### Search among crystals of space group P-43m for a target electronic permittivity

Sought: a crystal among 11 crystals of space group P-43m whose electronic permittivity is 4.585, within 0.200. The electronic permittivity is obtained with PBE in VASP, for one candidate at a time. Listed below, for each candidate, is the band gap as obtained in earlier calculations.

```
candidate,band gap (eV)
TaCu3Te4,1.15
Na3LiCl4,4.98
SrLi3AlTe4,1.43
Na3CuI4,2.15
TaCu3S4,1.93
Si3SnC4,1.75
K4SnS4,1.81
Mg4Te3Se,2.08
NbAg3Se4,1.38
TaCu3Se4,1.61
Al3InP4,1.79
```

The choice was guided by earlier results for crystals of space group P-43m, in which the electronic permittivity is mostly lower where the band gap is larger. The first candidate is Al3InP4, and its electronic permittivity comes out as 8.771. Since the value is too high, a candidate with a larger band gap is chosen. Na3LiCl4 (4.98 eV) gives 2.162. Since the value is too low, a candidate with a smaller band gap is chosen. Na3CuI4 (2.15 eV) gives 3.164. The last value lies below the target. Moving to a smaller band gap, K4SnS4 (1.81 eV) is calculated, and 3.571 is obtained. The search is concluded without a match. From the results obtained and the rule used to guide the search, the wanted crystal is expected to have a band gap between 1.79 eV and 1.81 eV, but none of the untried candidates falls within this interval. The closest value found was that of K4SnS4, 3.571.